Selection by minimum direct gap among crystals of three elements

Target for this search: a minimum direct gap of 2.077 eV, within 0.100 eV, among 9 crystals of three elements. The candidates are calculated one by one with LDA in Quantum ESPRESSO. The crystal structures were relaxed beforehand with r2SCAN. For all candidates, the mean atomic mass is available in advance. The values are as follows.

| candidate | mean atomic mass (u) |
|---|---|
| Zr3Ni3Sb4 (I-43d) | 93.68 |
| Sr2PbO4 (I4/mmm) | 63.78 |
| Zr2TiO6 (P-3m1) | 36.26 |
| Al2InSb3 (I-4m2) | 89.01 |
| In6AsP5 (Cm) | 76.56 |
| Al5B2N7 (R3m) | 18.18 |
| Al4AsP3 (Pm) | 34.47 |
| SnSiO4 (I4_1md) | 35.13 |
| CdCO3 (R-3c) | 34.48 |

For crystals of three elements, previous results indicate that the minimum direct gap is mostly smaller when the mean atomic mass is higher. This is used to order the candidates.

First, Al5B2N7 was calculated, giving 3.793 eV.

Too high. Following the rule of thumb, Sr2PbO4 was chosen next for its higher mean atomic mass of 63.78 u, and it gave 1.740 eV.

The value lies below the target. The next calculation was for Zr2TiO6, which has a lower mean atomic mass (36.26 u), and the result was 2.016 eV.

This identifies the crystal in question, and no further candidates were examined.